A sequence of runs with LDA in CP2K is carried out to identify the strain along [111] under uniaxial stress at which the transverse strain of InN (zinc blende) equals -0.52 % within 0.05 %. The settings considered here are restricted to -2, -1, +1 and +2 %.

At +1 %, a value of -0.26 % is obtained.

It is known that a crystal that is stretched in one direction usually shrinks across it. With the current value too high, the calculation was therefore repeated at +2 %, which yielded -0.50 %. The result is therefore sufficiently close to the target of -0.52 %, and no further runs were needed.